**Exercise: the biaxial strain in the (0001) plane that gives In2Se3 (P-3m1) a chosen in-plane stress**

Find the biaxial strain in the (0001) plane at which In2Se3 (P-3m1) has an in-plane stress of 2.439 GPa, within 0.300 GPa. The runs use PBE+D3(BJ) in VASP 6.6.1. The available settings are limited to -3, -1.5, +1.5 and +3 %.

A first run at -3 % yields -3.613 GPa.

Because more stretching needs more tensile stress, a result that is too low calls for +1.5 % next. It gives 1.565 GPa.

The last step pointed the right way but stopped short. At +3 %, further on, the result is 2.966 GPa.

Between +1.5 % and +3 % the result passes 2.439 GPa, but no available setting lies within the tolerance. Best: +3 %, giving 2.966 GPa. A straight line through the two results gives about +2.4 % for 2.439 GPa.